Among 11 crystals that contain titanium, I look for a formation energy of -1.127 eV/atom within 0.040 eV/atom. Each candidate is calculated in turn with PET-OMat-S in UPET 0.3.1.

I start from the volume per atom values of the candidates, known from earlier calculations and collected in the following table.

| candidate | structure | volume per atom (Å³) |
|---|---|---|
| Ti3Cu2Mo | P4/mmm | 15.042 |
| Zr3Ti2N5 | I4/mmm | 11.269 |
| TiCrN2 | P4/mmm | 9.241 |
| TiAu4 | I4/m | 17.274 |
| Ti3NbC4 | P-43m | 13.564 |
| TiNbRuN3 | P3m1 | 10.243 |
| TiNb3Al2Rh6 | P-3m1 | 15.420 |
| Ti4ZnGeC2 | P-6m2 | 13.666 |
| TiAu | WC type | 17.493 |
| TiSiN | I4_1md | 11.443 |
| TiTa2Si3Ge3 | C2 | 15.419 |

Since earlier results for crystals that contain titanium mostly pair a larger volume per atom with a higher formation energy, I use the volume per atom to pick which candidate to try.

I start with TiSiN, whose formation energy comes out as -0.503 eV/atom. The result exceeds the target. I therefore choose TiNbRuN3, whose volume per atom is smaller at 10.243 Å³, and obtain -0.711 eV/atom. Too high. A crystal with a smaller volume per atom comes next, namely TiCrN2 at 9.241 Å³, which gives -1.102 eV/atom. The value agrees with -1.127 eV/atom within the tolerance, so this crystal is the answer to the search.